Dependence of the volume per atom of MoN (NiAs type) on biaxial strain in the (0001) plane

The biaxial strain in the (0001) plane required for MoN (NiAs type) to have a volume per atom of 10.38 Å³, within a tolerance of 0.04 Å³, is found through a series of PBE calculations in VASP. Runs can be carried out at 0, +1.5, +3 and +4.5 %, and at no other setting.

The first run, at 0 %, gives 10.07 Å³.

The value obtained so far is too low. Since stretching a crystal usually gives it more volume, the next run uses +3 %, which gives 10.51 Å³.

The last two runs, joined by a straight line, point to roughly +2.1 %. At +1.5 %, the closest setting that can be used, the result is 10.29 Å³.

No available setting meets the target within the tolerance. The target of 10.38 Å³ lies between the results for the neighbouring settings +1.5 % and +3 %, but neither result is close enough. The nearest is +1.5 %, with 10.29 Å³, and a linear interpolation between the two reaches the target at about +2.1 %.